## Ta5W2C7 (R-3m): setting the mean nearest-neighbour distance by way of the pressure

Here the task is to find which pressure gives Ta5W2C7 (R-3m) a mean nearest-neighbour distance of 2.1839 Å, within 0.0010 Å, and PET-OMAD-S calculations in UPET 0.3.1 do the work. Keep in mind, though, that runs are possible at 0, 2.5, 5 and 10 GPa and nowhere in between.

Beginning at 0 GPa, the result is 2.1940 Å. What we have so far is too high. Physics helps here: pressure usually brings the atoms closer together. Following that, the next setting is 5 GPa, and it gives 2.1837 Å. This lands close enough to 2.1839 Å, so we are done after two runs. Exactly 2.1839 Å would come at about 4.90 GPa, interpolating between the runs.